Tuning the volume per atom of Ta (bcc) through the pressure

The question was at which pressure the volume per atom of Ta (bcc) reached 17.941 Å³, within 0.030 Å³. We answered it with PBE calculations in Quantum ESPRESSO. The available settings were 0, 2, 4, 6 and 8 GPa. No others could be used.

The first run was at 0 GPa. It gave 18.293 Å³. Pressure lowers the volume per atom. The value so far was too high, so this fixed the side to search. We ran 4 GPa and obtained 17.932 Å³. That fell within the tolerance. No further run was needed.